To find which of 11 films with (11-20) faces has a surface energy of 0.282 J/m² within 0.060 J/m², candidates are calculated one at a time with PBE in the unnamed plane-wave code.

The table below lists the mean nearest-neighbour distance of every candidate, taken from earlier calculations.

```
candidate         crystal structure    film  mean nearest-neighbour distance (Å)
Mg4Te3Se(11-20)                P3m1   4.5 Å                               2.6621
WN(11-20)                   WC type  14.3 Å                               2.1599
MgO(11-20)                 wurtzite   5.0 Å                               1.9337
Al2CS(11-20)                    R3m  13.8 Å                               2.0224
RbTlSnF6(11-20)                P3m1   9.3 Å                               2.1817
SnPbTeS(11-20)                  R3m   6.6 Å                               2.7420
MgZn2O3(11-20)                 P3m1   8.2 Å                               1.9376
BaCaGa4P4(11-20)              P-3m1   7.9 Å                               2.4649
Ti2AlC(11-20)              P6_3/mmc   4.6 Å                               2.2180
Sc2SeC(11-20)                   R3m  11.4 Å                               2.2502
Al2Ga3P5(11-20)                 R3m   5.8 Å                               2.3584
```

In earlier results for films with (11-20) faces, mean nearest-neighbour distance and surface energy have mostly moved in opposite directions, a larger mean nearest-neighbour distance going with a lower surface energy. This helps decide which candidate to try. The calculation for MgO(11-20), the first candidate, gives 1.346 J/m². That is too high, so a crystal with a larger mean nearest-neighbour distance comes next: Al2Ga3P5(11-20), whose mean nearest-neighbour distance is 2.3584 Å. It gives 0.861 J/m². Since the value is too high, the search turns to a larger mean nearest-neighbour distance, choosing Mg4Te3Se(11-20) (2.6621 Å). It gives 0.260 J/m². This crystal is the one that was looked for, so the search ends after three runs.